**Search over share of Zn replaced by Au for a specified lattice parameter a of ZnS (wurtzite)**

The aim is to establish, by MACE-MPA-0+D3(BJ) calculations in MACE, the share of Zn replaced by Au at which the lattice parameter a of ZnS (wurtzite) equals 3.803 Å to within 0.001 Å. Calculations can only be run at the following settings: 0, 5.56, 12.5 and 25 %.

A first calculation at 25 % yields 3.823 Å.

Because the first setting was at the edge of the range and its value was too high, the remaining settings all lie in one direction. 5.56 % follows and returns 3.809 Å.

The last step went the right way but not far enough, so the next run was at 0 %. It gives 3.804 Å.

This is within tolerance of the target, so the search ends after three runs.